Here we look for a strain along [11-20] under uniaxial stress that brings the phonon-limited electron mobility at 300 K of ZnS (wurtzite) to 424.7 cm²/(V s). The tolerance is 2.0 cm²/(V s). The runs use r2SCAN in VASP. For the mobility, the bands were fitted to HSE06 in VASP, and the electron–phonon couplings come from a GGA in Quantum ESPRESSO. Pick from -1.2, 0, +1.2 and +2.4 %. Those are the only settings we can run.

Our first setting is 0 %. It gives 437.8 cm²/(V s). Too high. We do not yet know which way the setting should move. A second run at +2.4 % gives 419.2 cm²/(V s). A straight line through the last two points meets the target at roughly +1.7 %. So we try +1.2 % next. The result is 428.1 cm²/(V s). So no setting hits the target. The target, 424.7 cm²/(V s), falls between the results for +1.2 % and +2.4 %, two neighbouring settings, but both miss by more than the tolerance. The best we have is +1.2 %, which gives 428.1 cm²/(V s). A straight line between the two results would reach the target near +1.7 %.